Here is the question. At which biaxial strain in the (100) plane does the volume per atom of Pt2Bi (P4/nmm) reach 20.08 Å³, within 0.01 Å³? We answer it with PBE calculations in VASP. The catch is that runs exist for -1, -0.5, 0, +0.5 and +1 % and for nothing in between.

The search begins at -1 %, which gives 20.00 Å³. Right now we are too low. From physics, stretching a crystal usually gives it more volume. So the next run should use -0.5 %. That run gives 20.02 Å³. From a straight line through the last two runs, the target sits at roughly +1.00 %. Running at +1 %, the closest option, gives 20.10 Å³. Draw a straight line through the last two runs. It hits the target at about +0.62 %. The nearest setting we can use is +0.5 %, and it gives 20.08 Å³. This meets the target 20.08 Å³ within the tolerance. No more runs are needed.